The question is at which share of Al replaced by In the Poisson's ratio of AlFeCo2 (Heusler) reaches 0.277, within 0.003. I answered it with PBEsol calculations in the unnamed code. I can only run the calculations at 0, 33.3, 66.7 and 100 %, so the answer has to come from one of those settings.

I started at 33.3 % and got 0.297.

That is too high, and one run doesn't tell me which way to go, so I made a second run at 0 %. It gives 0.277.

This is close enough to 0.277, so no further runs were needed.